Among 10 crystals of space group Cmc2_1, I looked for one with a transverse speed of sound of 2.163 km/s (within 0.050 km/s), calculating candidates one by one with SevenNet-l3i5 in SevenNet 0.13.0.

The mean atomic mass of each candidate is already known and is listed below.

```
candidate,mean atomic mass (u)
Hf3CoNiSi3,92
LaSbO4,54
BaSrCdP2,80
Si2P2O,27
La2Hf2O7,68
Si5Sn,43
BaSrHgP2,97
Li4ZrS3O,26
InB2N3,30
BaSrZnP2,70
```

Earlier results for crystals of space group Cmc2_1 show that those with a higher mean atomic mass mostly have a lower transverse speed of sound, and this is used to guide the choice of candidates.

The calculation for Si5Sn, the first candidate, gives 3.013 km/s.

That is too high, so the next candidate should have a higher mean atomic mass: BaSrCdP2, at 80 u. It gave 2.134 km/s.

The result agrees with 2.163 km/s, which identifies this crystal as the one sought.